At which biaxial strain in the (0001) plane does the density of GaAlN2 (P3m1) reach 4.656 g/cm³, within 0.020 g/cm³? To answer this, calculations with PET-MAD-S 1.6 in UPET are run at several settings. A run is possible at each of -3, -1.5, 0, +1.5 and +3 %, and these are the only settings we can use.

We begin at 0 %, where the calculation yields 4.749 g/cm³.

The result up to this point is too high. It is known that stretching a crystal usually lowers its density, so the setting has to be shifted accordingly, and with +1.5 % the calculation gives 4.644 g/cm³.

This lies within the tolerance of the target, so the search ends here.

By interpolating between the results, we estimate that 4.656 g/cm³ exactly would correspond to about +1.33 %.